The question was which biaxial strain in the (0001) plane gave LiFe6Ge3Sn (R3m) a volume per atom of 13.45 Å³, within 0.02 Å³. It was answered with calculations using PBE in VASP. The set of settings at which runs could be made was restricted to -2.4, -1.6, -0.8 and 0 %.

A first calculation was made at 0 %. The result was 13.73 Å³. The run left the value too high. As stretching a crystal usually gives it more volume, the setting was moved to -0.8 %, and the result was 13.59 Å³. A straight line through the last two runs reached the target at about -1.60 %. The nearest setting available was -1.6 %, which gave 13.46 Å³. The target was reached at -1.6 %, with 13.46 Å³, after three runs.

The runs are tabulated below in the order in which they were performed.

```
strain (%)  volume per atom (Å³)
0                          13.73
-0.8                       13.59
-1.6                       13.46
```